### Selection of a crystal from crystals that contain antimony for a set mean nearest-neighbour distance

The question addressed was which of 9 crystals that contain antimony would have a mean nearest-neighbour distance of 2.8264 Å with a tolerance of 0.0300 Å. Calculations with PBEsol in the unnamed code were performed on one candidate at a time.

The mean atomic mass of each candidate was already known and is listed in the following table.

| candidate | mean atomic mass (u) |
|---|---|
| Au3Sb (P-6m2) | 178.2 |
| Al6Sb2AsP3 (P3m1) | 47.8 |
| Al2In2SbAsP2 (Pmm2) | 67.8 |
| Ga2SbP (Ima2) | 73.0 |
| Ga3InSb2AsP (Cm) | 84.2 |
| La3Sb2S (P-3m1) | 115.4 |
| BaSb (P-6m2) | 129.5 |
| SrGeSb (R3) | 94.0 |
| Ga2InSbAs2 (Imm2) | 87.6 |

The choice of candidates was guided by earlier results for crystals that contain antimony, in which the mean nearest-neighbour distance was mostly larger where the mean atomic mass was higher.

La3Sb2S was calculated first, and its mean nearest-neighbour distance was found to be 3.0911 Å. To lower the result, a candidate with a lower mean atomic mass was selected, namely Ga3InSb2AsP (84.2 u). It gave 2.4840 Å. A linear estimate based on the last two results gave a mean atomic mass of about 101.8 u. The candidate SrGeSb, with 94.0 u, was closest and resulted in 2.8378 Å. This result identified the crystal that had been sought, after three runs.